The density of Nb3WTeSe7 (P3m1) should come to 7.58 g/cm³ (tolerance 0.02 g/cm³). The biaxial strain in the (0001) plane is varied, and each setting is calculated with PBE+D3(BJ) in VASP 6.6.1. Calculations are limited to -1.5, -0.75, 0, +0.75 and +1.5 %.

First run at -0.75 %: 7.48 g/cm³. So far the value is too low. Known from physics: stretching a crystal usually lowers its density. Next run uses -1.5 % and gives 7.57 g/cm³. Close enough to 7.58 g/cm³. Stopped after two runs.